**Search for a target volume per atom among crystals of space group Pm-3m**

Among 13 crystals of space group Pm-3m, one with a volume per atom of 11.240 Å³ within 0.300 Å³ is sought. Candidates are calculated one after another using MACE-MPA-0 in MACE. The candidates and their previously known mean atomic mass are as follows.

```
candidate  mean atomic mass (u)
Ga3InB                       67
Ba3GeO                      100
TaMo3C4                      65
ZrHf3C4                      84
TiNb3C4                      47
MnNi2Sb                      74
Hf3MoC4                      85
Hf3CrN4                      80
DyRh3C                       97
ZrIn3N4                      61
Nb15Sn                       95
Hf3TiC4                      79
CeIr3B                      146
```

For crystals of space group Pm-3m, previous results show a larger volume per atom in most cases where the mean atomic mass is higher. This relation directs the search.

For the first candidate, Ba3GeO, the calculation gives 31.432 Å³. A result above the target calls for a crystal with a lower mean atomic mass. The next candidate, TiNb3C4 (47 u), gives 11.106 Å³. The result matches the target of 11.240 Å³ within the tolerance, so this is the crystal that was looked for.